Which of 10 crystals of space group P-6 that contain phosphorus has a volume per atom of 12.80 Å³, within 0.06 Å³? The volume per atom is calculated for one candidate at a time, with PBE+U in VASP 6.6.1. The candidates and their known mean atomic mass are as follows.

\begin{tabular}{lr}
\hline
candidate & mean atomic mass (u) \\
\hline
Eu2Ni12As4P3 & 67 \\
Gd2Fe12P7 & 57 \\
Eu2Ni12P7 & 58 \\
NdGdFe12P7 & 57 \\
Gd5Ni9As4P3 & 81 \\
Eu2Fe12As4P3 & 65 \\
Eu2Ni9Cu3P7 & 59 \\
GdZrCo12P7 & 56 \\
Eu2Co12P7 & 58 \\
Eu2Ni12SiP6 & 58 \\
\hline
\end{tabular}

Earlier results for crystals of space group P-6 that contain phosphorus show that those with a higher mean atomic mass mostly have a larger volume per atom. This guides the choice of the next candidate.

For Gd5Ni9As4P3, taken first, the result is 15.96 Å³. This is too high, so a crystal with a lower mean atomic mass is chosen next: Eu2Ni9Cu3P7, with a mean atomic mass of 59 u. It gives 13.16 Å³. According to a straight line through the last two points, the target lies at a mean atomic mass of about 56 u. The remaining candidate closest to this is GdZrCo12P7 (56 u), giving 11.85 Å³. Since the value lies below the target, Eu2Ni12P7 follows, with its higher mean atomic mass of 58 u. It yields 12.75 Å³. Since this is within the tolerance, this crystal is the one that was looked for.